Identifying a crystal of suitable volume per atom among crystals that contain lead

Which of 10 crystals that contain lead has a volume per atom of 19.32 Å³, within 0.90 Å³? The volume per atom is calculated with r2SCAN in VASP for one candidate at a time.

Each candidate's mean atomic mass is known in advance and appears in the following table.

| candidate | structure | mean atomic mass (u) |
|---|---|---|
| HfPbO3 | cubic perovskite | 86.74 |
| PbF2 | Pnma | 81.73 |
| PbSe2 | P6_322 | 121.71 |
| PbO2 | rutile | 79.73 |
| VPbF3 | P4mm | 63.03 |
| PbSe | P6_3/mmc | 143.09 |
| TiPbO4 | I4_1/a | 53.18 |
| Nb3Pb | Pm-3n | 121.48 |
| PtPb | NiAs type | 201.14 |
| PbSe | P4/mmm | 143.09 |

Among crystals that contain lead, a higher mean atomic mass mostly goes with a larger volume per atom, according to earlier results. The search makes use of this.

Starting with PbSe (P4/mmm), the volume per atom is found to be 26.83 Å³.

This result is too high, so the next candidate has a lower mean atomic mass: Nb3Pb, with 121.48 u. It gives 19.17 Å³.

With this result the search for a crystal matching 19.32 Å³ is complete.